Suppose we need a Fermi velocity of 6.5 ×10⁵ m/s, within 0.3 ×10⁵ m/s, and have 15 crystals of three elements to choose from. Using revPBE in GPAW, we calculate the Fermi velocity of one candidate after another. Before these calculations, the structures had been relaxed with a different method, PBE. For guidance we use the mean atomic mass, which is known for all candidates:

```
candidate,mean atomic mass (u)
WMoSb2 (P-6m2),130.83
Co2AgRh (P3m1),82.16
HfGeN2 (P4/mmm),69.78
Mo2GeSn (P3m1),95.81
Hg2SeS (R-3m),128.05
InCo2Sb (P-6m2),88.61
InPdSn (P3m1),113.32
GaAuSe2 (P3m1),106.16
YCoC2 (Amm2),42.97
FeCoNi2 (F-43m),58.04
InCuSn (P3m1),99.03
MgSiSb2 (R-3m),73.98
CoNiO2 (R-3m),37.41
FeCoB2 (Amm2),34.10
InAuSn (P3m1),143.50
```

Among crystals of three elements, a higher mean atomic mass mostly goes with a higher Fermi velocity, according to earlier results. This helps us choose. Starting with Mo2GeSn, we get a Fermi velocity of 3.5 ×10⁵ m/s. That is too low, so the next crystal should have a higher mean atomic mass: WMoSb2, with 130.83 u. It gives 4.9 ×10⁵ m/s. Since the value is too low, the next candidate has a higher mean atomic mass: InAuSn with 143.50 u, giving 10.5 ×10⁵ m/s. The search ends here without a match. From the results so far and the search rule, the crystal we want should have a mean atomic mass between 130.83 u and 143.50 u, but none of the untried candidates falls in that range. The closest result was that of WMoSb2, at 4.9 ×10⁵ m/s.